We seek the biaxial strain in the (0001) plane at which Sb2Te2Se (R-3m) attains a mean nearest-neighbour distance of 3.000 Å, within 0.001 Å, using MACE-MPA-0+D3(BJ) calculations in MACE. Calculations are, however, available only at 0, +0.75, +1.5 and +2.25 %, so the answer must be drawn from these settings alone.

The calculation at 0 % returns 2.985 Å. It is known that stretching a crystal usually moves its atoms apart. As the result obtained so far is too low, the search moves accordingly to +1.5 %, where the value is 2.996 Å. A straight line through the last two runs reaches the target at about +2.05 %. The nearest available setting is +2.25 %, which gives 3.002 Å. Although the target of 3.000 Å is bracketed by the results for +1.5 % and +2.25 %, two neighbouring settings, it is not matched within the tolerance by either. The best available is +2.25 %, at 3.002 Å. A linear estimate places the target at about +2.00 %.